**Search among crystals that contain magnesium for a given Young's modulus**

Which of 12 crystals that contain magnesium has a Young's modulus of 218 GPa, within 7 GPa? The Young's modulus is calculated with SevenNet-l3i5 in SevenNet 0.13.0, one candidate at a time. Each candidate's mean nearest-neighbour distance, as found in earlier calculations, appears in the table below.

| candidate | structure | mean nearest-neighbour distance (Å) |
|---|---|---|
| MgSb2O6 | P4_2/mnm | 2.0175 |
| Ba2MgTeO6 | Fm-3m | 2.1736 |
| MgAl4SnO8 | C2/m | 1.9055 |
| MgTaInC | P-6m2 | 2.4280 |
| Mg4GeSn | P4/mmm | 2.8302 |
| Mg2Zn5SeS6 | R3m | 2.3854 |
| MgZn3Si4N8 | R-3m | 2.0005 |
| Mg4Hf2SiGeN8 | P1 | 1.9376 |
| MgZnCd4N4 | P4/nmm | 2.1110 |
| Mg2ZnSi2GeP6 | Cm | 2.2969 |
| Mg4NbInO8 | I-4 | 1.9236 |
| Mg3Ni8Pd | P-4m2 | 2.5124 |

For crystals that contain magnesium, earlier results link a larger mean nearest-neighbour distance to a lower Young's modulus in most cases. The choice of the next candidate follows this trend. The first candidate is Ba2MgTeO6, with a Young's modulus of 176 GPa. Too low, so the search moves to a smaller mean nearest-neighbour distance. The choice is MgZn3Si4N8, with 2.0005 Å, which gives 215 GPa. This crystal meets the target of 218 GPa within the tolerance and is the one that was looked for.